Maximum zone-centre phonon frequency without LO shift of crystals that contain osmium: locating a target value

Task: find, among 12 crystals that contain osmium, a crystal whose maximum zone-centre phonon frequency without LO shift is 196.5 cm⁻¹ (tolerance 20.0 cm⁻¹). Method: PET-OMat-S, program: UPET, one candidate per run. The following table lists the mean nearest-neighbour distance of each candidate, known from earlier calculations.

```
candidate,mean nearest-neighbour distance (Å)
TiOs (CsCl type),2.681
HfOs (CsCl type),2.821
NiOs3Sb3As5 (Pm),2.513
CdOs4PbB4 (Cmmm),2.214
LaOs3Si2 (P6/mmm),2.604
ZrOs (CsCl type),2.844
Os4Si3Ge (R3),2.391
MgTiOs2C4 (P4mm),1.749
RbOs2S6 (Fd-3m),2.483
Mn6PtOsN2 (P4/mmm),2.079
Pt2Os (Immm),2.714
OsS2 (Pa-3),2.305
```

Earlier results for crystals that contain osmium show that those with a larger mean nearest-neighbour distance mostly have a lower maximum zone-centre phonon frequency without LO shift. This guides the choice of the next candidate.

The search begins with CdOs4PbB4, which gives 720.1 cm⁻¹. Too high. Next is a crystal with a larger mean nearest-neighbour distance, namely Pt2Os (2.714 Å), which gives 168.5 cm⁻¹. The linear estimate from the last two results is a mean nearest-neighbour distance of about 2.689 Å. The closest remaining candidate is TiOs, at 2.681 Å, which gives 220.4 cm⁻¹. The search ends without a match. From the results so far and the rule that guided the search, the wanted crystal should have a mean nearest-neighbour distance between 2.681 Å and 2.714 Å, but none of the untried candidates falls in that interval. The closest result was that of TiOs, at 220.4 cm⁻¹.